The question is at which biaxial strain in the (0001) plane the maximum atomic spin moment of ScMn2InO6 (P-3m1) reaches 3.48 μB, within 0.01 μB, and LDA calculations in CP2K 2026.2 are used to find it. The crystal structures were relaxed beforehand with PBEsol. The calculations can only be done at -3.6, -2.4, -1.2 and 0 %, not at values in between.

The search begins at −1.2 %, which gives 3.58 μB. That is too high, and since a single run does not show which way to go, a second run was made at −2.4 %, giving 3.55 μB. Since the value moved the right way but fell short, −3.6 % comes next and gives 3.48 μB. The result is within the tolerance, which ends the search after three runs.